Screening films that contain zinc for a target electron affinity

Which of the 9 films that contain zinc reaches an electron affinity of 4.3 eV, within 0.1 eV? We answer this by calculating candidates one at a time with PBE in GPAW 26.7.0 with local orbitals. We did not relax the structures with the same method. They had been relaxed with PBEsol before these calculations.

Earlier calculations already give the band gap for every candidate. These values are collected here.

```
candidate       crystal structure                    film  band gap (eV)
ZnCdSe2(11-20)               P3m1                   4.1 Å          2.630
Na2Zn2S3(010)              P2_1/c                   7.1 Å          2.437
MgZnO2(100)                Pmn2_1                   4.9 Å          2.240
TiZnO3(10-11)                 R-3                   8.4 Å          2.720
ZnSe(110)             zinc blende                   8.0 Å          2.014
ZnBeS2(11-20)                 R3m                   7.2 Å          3.459
CaZn2Sb2(0001)                  –  8 Å, Zn at the surface          0.323
ZnO(001)                rock salt                   6.4 Å          0.760
MgZnHgTe3(100)               Imm2                   6.7 Å          1.359
```

Earlier results for films that contain zinc show that those with a larger band gap mostly have a smaller electron affinity. We use this to guide the choice of candidates. The first candidate is MgZnO2(100), and its electron affinity comes out as 3.5 eV. Too low. We therefore moved to a smaller band gap and took MgZnHgTe3(100), with 1.359 eV. It yields 3.7 eV. The target lies higher, so we went to a crystal with a smaller band gap: CaZn2Sb2(0001), at 0.323 eV, which gives 4.8 eV. The last two results define a straight line that reaches the target at a band gap of about 0.794 eV. Among those left, ZnO(001) is closest (0.760 eV), and its result is 4.3 eV. This is within the tolerance, so this crystal is the one sought.